This search covers 12 crystals of space group R3m, and the aim is a band gap of 1.96 eV within 0.08 eV. Candidates are calculated one by one with PBE+D3 in Quantum ESPRESSO 7.5. The crystal structures had been relaxed with PBEsol before these calculations.

Already known for all candidates, the mean atomic mass is listed below.

```
candidate    mean atomic mass (u)
GaInAs2                      83.6
GaInN2                       53.1
Ga2AsP                       61.3
Ga5SbAs3P                    72.6
SiC                          20.0
GaInP2                       61.6
InGaZnO4                     44.8
Mg2Zn3Se2S3                  49.9
GaInSb2                     107.0
ZnCdTe2                     108.2
Al3In4As4P3                  66.6
Hg5SeS4                     121.0
```

The choice draws on earlier results for crystals of space group R3m: those with a higher mean atomic mass mostly show a smaller band gap.

1. The search opens with InGaZnO4, which gives 1.28 eV.
2. The value lies below the target, so the search turns to a lower mean atomic mass and takes SiC, at 20.0 u. This gives 1.97 eV.

With this result, the crystal sought has been found.